Which of these 12 films with (0001) faces has a surface energy of 1.967 J/m², within 0.100 J/m²? I calculated the surface energy with PET-MAD-S 1.6+D3(BJ) in UPET, one candidate at a time. For each candidate, the mean nearest-neighbour distance from earlier calculations is as follows.

```
candidate	crystal structure	film	mean nearest-neighbour distance (Å)
Al2O3(0001)	R-3c	4.3 Å	1.7336
In2S3(0001)	R-3c	5.8 Å	2.4478
Ga2O3(0001)	R-3c	9.0 Å	1.8686
LuF3(0001)	P-3c1	10.3 Å	2.2335
Rh2O3(0001)	R-3c	6.9 Å	1.9597
AlGaO3(0001)	R-3	17.7 Å	1.8588
WSi2(0001)	P6_222	11.0 Å	2.5122
MoSn2(0001)	P6_222	7.4 Å	2.8369
Sc2O3(0001)	P-3m1	11.1 Å	2.1028
Ge3N4(0001)	P6_3/m	4.7 Å	1.7775
B6P(0001)	R-3m	7.9 Å	1.7222
Si3N4(0001)	P6_3/m	7.3 Å	1.6702
```

Earlier results for films with (0001) faces show that those with a larger mean nearest-neighbour distance mostly have a lower surface energy. I used this to guide the choice.

The search starts at B6P(0001), whose surface energy is 3.394 J/m². To bring the value down I chose LuF3(0001), with a larger mean nearest-neighbour distance (2.2335 Å). It gives 0.774 J/m². Drawing a straight line through the last two results points to a mean nearest-neighbour distance near 2.0007 Å. I ran Rh2O3(0001), with 1.9597 Å, and got 1.970 J/m². This crystal fits the target within the tolerance, and I stopped the search after three runs.